# Exercise: finding a wanted formation energy among crystals that contain copper

The task is to find, among 13 crystals that contain copper, a crystal with a formation energy of -0.342 eV/atom, within 0.030 eV/atom. The formation energy is computed for one candidate after another, using r2SCAN in VASP.

For all candidates, the mean atomic mass is known in advance. The values are as follows.

```
candidate,mean atomic mass (u)
InCuAu (P-6m2),125.11
Sc3AlCu2 (P4/mmm),48.16
HfCu2 (I4/mmm),101.86
ZnCuAgSiS4 (I-4),49.14
CuPt (C2/m),129.31
ZnCu2SnSeS3 (P1),60.79
Al4CoCuPt2 (Cmmm),77.57
CdCu2SnSe4 (I-42m),84.26
InCu2Sn (Cmmm),90.16
Hf3Ga2Cu4 (P-62m),103.23
Ti2CuRu (P4mm),65.09
InCu2Pd2SnBi2 (P3m1),123.93
ScCuNF (P3m1),35.38
```

Earlier results for crystals that contain copper show a trend. Those with a higher mean atomic mass mostly have a higher formation energy. We use this to guide the choice.

1. The first candidate is Al4CoCuPt2. Its formation energy comes out as -0.699 eV/atom.
2. The last result lies below the target. We pick Hf3Ga2Cu4, since its mean atomic mass of 103.23 u is higher. Its result is -0.363 eV/atom.

The value matches the target within the tolerance. This crystal is the one sought, found after two runs.